Which of 10 crystals of space group F-43m that contain oxygen reaches a volume per atom of 18.816 Å³, within 0.400 Å³? Candidates are calculated one after another with PBEsol+U in Quantum ESPRESSO.

Known mean atomic mass for all candidates is listed below.

| candidate | mean atomic mass (u) |
|---|---|
| SrMgHfTiO6 | 43.4 |
| HfSiO4 | 45.1 |
| TiGeO4 | 30.7 |
| MgHfTiPbO6 | 55.4 |
| SrLaTaZnO6 | 56.9 |
| TiSiO4 | 23.3 |
| SiGeO4 | 27.5 |
| BaSrHfTiO6 | 54.7 |
| SrYTaZnO6 | 51.9 |
| ZrSiO4 | 30.6 |

Earlier results for crystals of space group F-43m that contain oxygen show that those with a higher mean atomic mass mostly have a smaller volume per atom. This guides the choice of the next candidate. The first candidate is SrMgHfTiO6, with a volume per atom of 12.483 Å³. SiGeO4 follows, chosen for its lower mean atomic mass of 27.5 u. Result: 18.829 Å³. The target is met within the tolerance, and this crystal ends the search.